### Finding the biaxial strain in the (111) plane at which Nb (bcc) reaches a target in-plane stress

The in-plane stress of Nb (bcc) depends on the biaxial strain in the (111) plane. Runs with CHGNet 0.3.0 in the chgnet package are used to find where it comes to -0.6 GPa, within 0.2 GPa. Runs can only be done at -2.4, -1.2, +1.2 and +2.4 %. Nothing in between is available.

The first run, at +1.2 %, gives 0.7 GPa. The value so far is too high. Since more stretching needs more tensile stress, the next run moves to -2.4 %, which gives -2.1 GPa. A straight line through the last two runs reaches the target at about -0.5 %. The nearest available setting is -1.2 %, which gives -0.7 GPa. The target of -0.6 GPa is met within the tolerance, and the search finishes after three runs.